The question considered here is which biaxial strain in the (110) plane gives TiCrN2 (P4/mmm) a maximum atomic spin moment of 2.21 μB, to within 0.01 μB. It is answered with PBEsol calculations carried out in FLEUR. The set of settings at which calculations were possible is limited to -2.4, -1.2, 0, +1.2 and +2.4 %.

The search begins at 0 %, where the value obtained is 2.17 μB. This value is too low. Since a single run does not indicate in which direction to proceed, a second calculation is made at +2.4 %, which yields 2.26 μB.

A straight line through the preceding two runs meets the target at approximately +1.1 %. Since +1.2 % is the nearest setting available, the calculation is made there, giving 2.21 μB. Since this agrees with the target of 2.21 μB to within the tolerance, the search concludes after three runs.